We sought, among 10 films with (11-20) faces, a crystal with a surface energy of 0.54 J/m², within 0.05 J/m². The surface energy was calculated for one candidate at a time with SevenNet-0 in SevenNet. The mean nearest-neighbour distance of each candidate, as known from earlier calculations, is listed in the table below.

| candidate | crystal structure | film | mean nearest-neighbour distance (Å) |
|---|---|---|---|
| AlP(11-20) | wurtzite | 7.7 Å | 2.3385 |
| BeTe(11-20) | wurtzite | 8.0 Å | 2.3875 |
| LaNi2Si(11-20) | R-3m | 4.0 Å | 2.3756 |
| CdHgS2(11-20) | R3m | 6.3 Å | 2.5128 |
| AlGa3AsP3(11-20) | R3m | 9.7 Å | 2.3641 |
| TaNb3N4(11-20) | P-6m2 | 7.4 Å | 2.1312 |
| Hf3N2(11-20) | R3m | 4.8 Å | 2.1112 |
| MoN(11-20) | WC type | 7.2 Å | 2.0938 |
| CuAuSn2(11-20) | P-3m1 | 4.2 Å | 2.6326 |
| Sn2TeSe(11-20) | R-3m | 6.5 Å | 2.9149 |

Earlier results for films with (11-20) faces show that those with a larger mean nearest-neighbour distance mostly have a lower surface energy, and this trend was used to guide the choice of candidates.

The calculation for TaNb3N4(11-20), the first candidate, gives 1.54 J/m². This is too high, so a crystal with a larger mean nearest-neighbour distance was chosen next: CuAuSn2(11-20), with a mean nearest-neighbour distance of 2.6326 Å. It gives 0.51 J/m². This crystal is therefore the one sought, and the search ends here.